Using VASP and PBEsol, we sought the biaxial strain in the (001) plane at which the volume per atom of SnPb2TeS2 (Immm) comes to 26.00 Å³, with a tolerance of 0.07 Å³. We can run at -4.5, -3, -1.5 and 0 % and at no other setting.

Starting at −1.5 %, we obtain 26.89 Å³. The current value is too high. Stretching a crystal usually gives it more volume, so −3 % is the next choice, and it gives 26.39 Å³. A straight line through the last two runs reaches the target near −4.2 %. The nearest available setting, −4.5 %, gives 26.00 Å³. That is within tolerance, so no further run is needed. The search took three runs.

The full sequence of runs is given below.

```
strain (%)  volume per atom (Å³)
−1.5                       26.89
−3                         26.39
−4.5                       26.00
```